Calculations with PBE in CP2K are used to search 11 crystals that contain boron. The target is a minimum direct gap of 3.1 eV, with a tolerance of 0.1 eV. One candidate is calculated at a time. Each candidate's mean nearest-neighbour distance is available from earlier calculations. These values appear in the table that follows.

| candidate | structure | mean nearest-neighbour distance (Å) |
|---|---|---|
| AlBPN | Pmc2_1 | 1.7869 |
| AlBN2 | P-4m2 | 1.7035 |
| InBO3 | R-3c | 1.5546 |
| AlBN2 | P3m1 | 1.6503 |
| MgZrB2O6 | R-3 | 1.5429 |
| GaBP2 | P3m1 | 2.0930 |
| ScGaBN3 | P-3m1 | 1.8274 |
| Ga2B3As2N3 | Cm | 1.7528 |
| AlBAs2 | P3m1 | 2.2068 |
| ScBO3 | R-3c | 1.5414 |
| SnPbB2O6 | R-3 | 1.5830 |

Earlier results suggest a rule that holds for crystals that contain boron. Where the mean nearest-neighbour distance is larger, the minimum direct gap is mostly smaller. We follow this rule in choosing candidates.

1. The starting candidate is AlBPN. The value obtained is 1.1 eV.
2. The value is too low. A smaller mean nearest-neighbour distance is called for, so MgZrB2O6 comes next (1.5429 Å). The result is 4.3 eV.
3. The last two results define a straight line. It reaches the target at a mean nearest-neighbour distance of about 1.6344 Å. Among those left, AlBN2 (P3m1) is closest, at 1.6503 Å, and gives 5.1 eV.
4. This result for AlBN2 (P3m1) runs against the rule of thumb. Other factors besides the mean nearest-neighbour distance play a part. The search proceeds. Since the value exceeds the target, the next candidate should have a larger mean nearest-neighbour distance. The calculation for Ga2B3As2N3, whose mean nearest-neighbour distance is 1.7528 Å, gives 0.9 eV.
5. A linear estimate from the last two results points to a mean nearest-neighbour distance near 1.6991 Å. The closest candidate left is AlBN2 (P-4m2), with 1.7035 Å. Its value is 3.1 eV.

With this result the target is met. The search ends here.